## Locating a crystal with a set maximum zone-centre phonon frequency without LO shift among crystals of space group I-4m2 that contain phosphorus

The maximum zone-centre phonon frequency without LO shift of 13 crystals of space group I-4m2 that contain phosphorus is calculated one candidate at a time, with PET-OMAD-S in UPET 0.3.1, until one reaches 334.60 cm⁻¹ within 4.00 cm⁻¹. For each candidate, the bulk modulus from earlier calculations is:

```
candidate  bulk modulus (GPa)
Al2GaAsP2                  76
AlGa2As2P                  69
In3SbP2                    54
AlIn2Sb2P                  51
Al3As2P                    72
Ga3BiP2                    62
AlB2SbP2                  107
Ga2InAsP2                  68
Ga2InP3                    72
Ga3AsP2                    73
Ga3SbP2                    66
AlIn4P5                    68
AlIn2As2P                  62
```

Among crystals of space group I-4m2 that contain phosphorus, those with a higher bulk modulus have mostly had a higher maximum zone-centre phonon frequency without LO shift in earlier results, and the search uses this. First candidate: AlGa2As2P. Its maximum zone-centre phonon frequency without LO shift comes out as 376.81 cm⁻¹. The value lies above the target, so Ga3BiP2 is chosen for its lower bulk modulus, 62 GPa. It yields 329.11 cm⁻¹. The value lies below the target, so Ga3SbP2 is chosen for its higher bulk modulus, 66 GPa. It yields 335.83 cm⁻¹. The result is within the tolerance. This crystal is the one sought, found after three runs.